Tuning the volume per atom of AgMo (P4/mmm) through the biaxial strain in the (001) plane

The aim is to find the biaxial strain in the (001) plane at which AgMo (P4/mmm) has a volume per atom of 16.06 Å³, to within 0.03 Å³. Each run uses PBEsol in the unnamed plane-wave code. Results can be obtained at -1.2, 0, +1.2 and +2.4 %, but not at intermediate settings.

At 0 %, the starting point, the result is 15.71 Å³.

It is established that stretching a crystal usually gives it more volume. With the value so far too low, the search continues at +1.2 %. The result is 15.89 Å³.

By a linear estimate from the two most recent runs, the target lies at about +2.3 %. At +2.4 %, the nearest available setting, the result is 16.05 Å³.

The search ends here, after three runs. The result is within the tolerance.